**Search among films that contain silicon for a target ionisation energy**

The target is an ionisation energy of 7.5 eV, within 0.1 eV. The candidates are 10 films that contain silicon. Each run uses HSE06 in VASP 6.6.1 on one candidate. Atomic positions and cells were relaxed beforehand with PBEsol.

The band gap of each candidate is known from earlier calculations. The table lists these values.

```
candidate        crystal structure                              film  band gap (eV)
SnSiO4(010)                 P2_1/c                             6.8 Å          3.775
Mg4SiGe(11-20)                R-3m                             4.5 Å          0.900
Si2Ge(100)                    C2/m                  11.7 Å, H-capped          1.658
Si3Cl(111)                       –  9 Å, H-capped, Cl at the surface          1.620
Si2N2O(010)                 Cmc2_1                             5.5 Å          4.049
SiSnC2(11-20)                  R3m                            10.0 Å          1.124
Si3Ge2Sn(11-20)               P3m1                   6.0 Å, H-capped          2.120
SiGeSn(100)                   C2/m                  12.4 Å, H-capped          1.109
TiSi3C4(11-20)                P3m1                             6.3 Å          1.879
Sc2TiSiO7(010)                  Cm                             8.7 Å          5.651
```

The choice of candidates is guided by earlier results. For films that contain silicon, those with a larger band gap mostly have a higher ionisation energy.

Si2Ge(100) is calculated first. It gives 5.0 eV.

The value is below the target. The next candidate should have a larger band gap. Si2N2O(010) has 4.049 eV, and it gives 7.3 eV.

The result is too low. So the search turns to a larger band gap. The choice is Sc2TiSiO7(010), at 5.651 eV. Its result is 7.5 eV.

The result matches the target of 7.5 eV within the tolerance. The search ends with this crystal.